For Li2NbAgO4 (P-6m2) we ask which pressure gives a mean nearest-neighbour distance of 1.984 Å within 0.002 Å. The answer comes from a series of PBE calculations carried out in SIESTA. Keep in mind that runs are possible only at 0, 4, 8 and 12 GPa.

We start at 0 GPa and obtain 2.019 Å. At this point the value is too high. Recall that pressure usually brings the atoms closer together. Following this, we move to 8 GPa, which gives 1.994 Å. Fitting a straight line through the last two results gives about 11.2 GPa. The next run is at 12 GPa, as close as we can get, and it gives 1.983 Å. Since this lies within the tolerance, we stop here.